**A search among crystals that contain cadmium for a given mean nearest-neighbour distance**

Which of 12 crystals that contain cadmium reaches a mean nearest-neighbour distance of 2.5699 Å, within 0.0200 Å? Each candidate is calculated in turn with LDA in GPAW.

The mean atomic mass of each candidate is already known and is listed below.

| candidate | structure | mean atomic mass (u) |
|---|---|---|
| In2CdSe4 | P-42m | 94.0 |
| ZnCdSi2As4 | I-4 | 66.7 |
| Mg3Cd5Si4 | P-43m | 62.3 |
| Zr4CdSnC2 | P-6m2 | 77.5 |
| Cd3HgTe3S | Ima2 | 119.1 |
| SrCd | CsCl type | 100.0 |
| In2CdTe4 | I-4 | 121.8 |
| CdCu2SnSe4 | I-42m | 84.3 |
| CdGeBi2 | P-4m2 | 150.8 |
| ZrCdAg2 | Heusler | 104.8 |
| Cd5HgTe6 | P3m1 | 127.4 |
| SrCd2Si2 | I4/mmm | 73.7 |

Earlier results for crystals that contain cadmium show that those with a higher mean atomic mass mostly have a larger mean nearest-neighbour distance. The choice of candidate follows this rule. The calculation for CdCu2SnSe4, taken first, yields 2.4211 Å. Since the result is too low, SrCd is taken next, with its higher mean atomic mass of 100.0 u. It gives 3.3821 Å. A linear estimate from the last two results places the target near a mean atomic mass of 86.7 u. The closest remaining candidate is In2CdSe4 (94.0 u), which gives 2.5832 Å. With this value inside the tolerance, the search is complete after three runs.